To answer at which share of As replaced by Sb the maximum zone-centre vibration frequency of AlAs (zinc blende) reaches 342.6 cm⁻¹ within 3.0 cm⁻¹, runs with PBEsol in VASP 6.6.1 are carried out. Only the settings 0, 25, 50, 75 and 100 % were available for the runs.

At 100 %, the first run yields 335.8 cm⁻¹.

Because the opening run already used the outermost setting and came out too low, the search could move in one direction only. The next run used 75 %, with the result 348.5 cm⁻¹. No setting reaches the target. The neighbouring settings 75 % and 100 % give results on either side of 342.6 cm⁻¹, but neither lies within the tolerance. The closer of the two is 75 %, with 348.5 cm⁻¹. A straight line between the two results reaches the target at about 87 %.